This search asks which of 10 crystals that contain indium has an elastic constant C13 of 53 GPa, within 1 GPa. We calculate the elastic constant C13 with PET-OMAD-S in UPET, one candidate at a time.

Earlier calculations supply these values of the volume per atom for the candidates:

| candidate | structure | volume per atom (Å³) |
|---|---|---|
| Al2In | P-3m1 | 19.6 |
| AlGa2In2P5 | I-4m2 | 22.2 |
| GaInAs2 | R3m | 25.5 |
| GaIn2BAs4 | I-4 | 22.4 |
| In5SbAs2P2 | R3m | 28.2 |
| Ga2In3Sb4As | R3m | 30.9 |
| GaInSbP3 | P3m1 | 24.4 |
| AlIn6Sb7 | R3m | 33.8 |
| Ba3In2O5F2 | I4/mmm | 16.6 |
| GaIn6Sb7 | R3m | 33.8 |

For crystals that contain indium, earlier results link a larger volume per atom to a lower elastic constant C13 in most cases, and the choice of the next candidate follows this trend.

GaIn6Sb7 comes first and gives an elastic constant C13 of 26 GPa.

That is too low, so the next candidate has a smaller volume per atom: AlGa2In2P5, at 22.2 Å³. It gives 57 GPa.

A linear estimate from the last two results places the target near a volume per atom of 23.7 Å³. The closest remaining candidate is GaInSbP3, at 24.4 Å³, which yields 32 GPa.

A linear estimate through the last two results gives a volume per atom of about 22.6 Å³ for the target. GaIn2BAs4, at 22.4 Å³, comes closest among those left and yields 53 GPa.

This crystal reaches the target of 53 GPa within the tolerance, and the search stops.